This search looks for the biaxial strain in the (100) plane that gives Sr2HfRuO6 (C2/m) a volume per atom of 13.068 Å³, within 0.040 Å³. All runs use SevenNet-l3i5 in SevenNet 0.13.0. Only a fixed set of settings is available for runs, namely -2, -1, 0, +1 and +2 %.

The first result, at +2 %, is 13.591 Å³. Running +1 % next gives 13.405 Å³. The choice of side comes from the fact that stretching a crystal usually gives it more volume, and the value before it was too high. Drawing a straight line through the last two results puts the target near -0.8 %. We run the closest setting, -1 %, and get 13.048 Å³. The target of 13.068 Å³ is met within the tolerance, and the search ends here.